We sought the strain along [110] under uniaxial stress at which the minimum direct gap of SrSnO3 (I4/mcm) reaches 3.79 eV, within 0.01 eV. The minimum direct gap was calculated with HSE06 in VASP 6.6.1. Only -3.6, -2.4, -1.2 and 0 % are available as settings for the runs.

At −1.2 %, the result is 3.63 eV. Too low. The next run, at 0 %, shows which way to go: it gives 3.56 eV. The linear estimate is −3.9 %. The nearest setting we can use is −3.6 %. It gives 3.79 eV. This meets the target within the tolerance. The search required three runs.